The aim is to find, among 9 crystals that contain boron, one with a shear modulus of 79 GPa, to within 6 GPa. The shear modulus is calculated with PET-OMAD-S in UPET, one candidate at a time. Below is the mean nearest-neighbour distance of each candidate, taken from earlier calculations.

| candidate | structure | mean nearest-neighbour distance (Å) |
|---|---|---|
| AlB2SbP2 | I-4m2 | 2.123 |
| B4Sb3As | P-43m | 2.169 |
| Mg2HfB6 | R-3m | 2.010 |
| GaCu2BS4 | I-4 | 2.064 |
| Hf2VB6 | R-3m | 1.979 |
| Al3BN4 | P-43m | 1.735 |
| Ti2GaB | P6_3/mmc | 2.338 |
| Ti2NbB6 | R-3m | 1.958 |
| B3Sb2As | Imm2 | 2.136 |

Earlier results for crystals that contain boron show that those with a larger mean nearest-neighbour distance mostly have a lower shear modulus, which guides the choice. Candidate one is Hf2VB6: 212 GPa. That is too high. The next candidate has a larger mean nearest-neighbour distance: B4Sb3As (2.169 Å), which gives 74 GPa. Close enough to 79 GPa, so this crystal is the one looked for.